## On the strain along a shortest lattice vector under uniaxial stress required for a given ionisation energy in GeS (single layer)

The aim is to find the strain along a shortest lattice vector under uniaxial stress at which GeS (single layer) has an ionisation energy of 5.600 eV, to within 0.005 eV. Calculations were carried out with HSE06@PBE in GPAW 26.7.0. Before these calculations, all structures were relaxed with PBE. Only the following settings can be computed: -1.5, -0.75, 0, +0.75 and +1.5 %.

Starting at 0 %, the calculation returns 5.551 eV. Being below the target, the first value does not by itself indicate how to proceed, so -0.75 % is tried next and gives 5.590 eV.

Continuing beyond the last setting to -1.5 % gives 5.602 eV, as the previous step had not gone far enough. As this lies within the tolerance around the target value, 5.600 eV, the search stops here after three runs. An interpolation between the runs places the exact target of 5.600 eV near -1.375 %.